For Si4GeSn3 (Cm), the strain along [100] under uniaxial stress giving a mean nearest-neighbour distance of 2.492 Å, to within 0.001 Å, was sought through a series of calculations with PET-MAD-S 1.6 in UPET. The available settings were limited to -2, -1, 0, +1 and +2 %, and no runs were made at other values.

The search began at 0 %, where the calculation gave 2.486 Å.

It was known that stretching a crystal usually moves its atoms apart. As the value was too low, +1 % was chosen next, and it gave 2.492 Å.

This lay within the tolerance, and no further settings were tried.